A series of PET-OMat-S calculations with UPET was used to identify the biaxial strain in the (10-10) plane at which the volume per atom of Ga4InSb4P (R3m) comes to 30.23 Å³, within 0.06 Å³. Calculations are available only at the following settings: 0, +1, +2 and +3 %.

We began at 0 %, which yields 29.44 Å³. Because stretching a crystal usually gives it more volume, a value that is too low indicates on which side the target lies. The next run was therefore made at +1 % and yielded 29.83 Å³. The straight line through the last two points meets the target at roughly +2.0 %. We therefore ran +2 %, the nearest available setting, and obtained 30.23 Å³. The result is within the tolerance, so no further runs were required.